In search of the right thickness of a film with (010) faces: the density of states near the Fermi level of W2Mo (Fmmm)

At which thickness of a film with (010) faces does the density of states near the Fermi level of W2Mo (Fmmm) reach 0.967 states/eV per atom, within 0.010 states/eV per atom? Calculations with PBE in CP2K are used to answer this question. Calculations are available only at the following settings: 4.5, 6.8, 9 and 11.3 Å.

An initial run is made at 9 Å, and it gives 0.854 states/eV per atom. Too low, then, though one run cannot tell which way to adjust. A second run at 6.8 Å produces 0.900 states/eV per atom. The change was in the right sense but too small, and the search proceeds further, to 4.5 Å, where the result is 0.960 states/eV per atom. That is close enough to the target of 0.967 states/eV per atom, so the search stops after three runs.